The task is to find which of 12 elemental crystals has an elastic constant C11 of 1051.73 GPa, to within 20.00 GPa. Calculations with optB86b-vdW in VASP 6.6.1 give the elastic constant C11 of one candidate at a time. Earlier calculations give the mean nearest-neighbour distance of each candidate, as the table below lists.

| candidate | structure | mean nearest-neighbour distance (Å) |
|---|---|---|
| Sn | diamond | 2.8559 |
| In | fcc | 3.3486 |
| In | bcc | 3.2654 |
| Pd | hcp | 2.7395 |
| C | diamond | 1.5465 |
| Ti | bcc | 2.7908 |
| Pd | fcc | 2.7605 |
| Mo | bcc | 2.7241 |
| Ge | P6_3/mmc | 2.4911 |
| W | bcc | 2.7391 |
| Ge | I4/mmm | 2.4870 |
| Au | bcc | 2.8329 |

Earlier results for elemental crystals show that those with a larger mean nearest-neighbour distance mostly have a lower elastic constant C11, and this guides the choice of the next candidate.

We begin with Au and obtain 152.70 GPa. The value lies below the target, and C, with a smaller mean nearest-neighbour distance of 1.5465 Å, comes next. The calculation yields 1045.82 GPa. This crystal is the one the search looks for, so the search ends.